# Biaxial strain in its plane as a handle on the mean nearest-neighbour distance of Zr2TeSeS2 (single layer)

In this exercise, the biaxial strain in its plane is varied until the mean nearest-neighbour distance of Zr2TeSeS2 (single layer) lies within 0.0020 Å of 2.6678 Å. The mean nearest-neighbour distance is calculated with PBE in VASP 6.6.1. You may choose from 0, +1.5, +3 and +6 %, and no other settings are possible.

We start at 0 % and obtain 2.6455 Å.

So far the result is too low, and it is known that stretching a crystal usually moves its atoms apart. The search therefore continues with +3 % and obtains 2.6684 Å. That is close enough to 2.6678 Å to lie within the tolerance, so the search stops after two runs.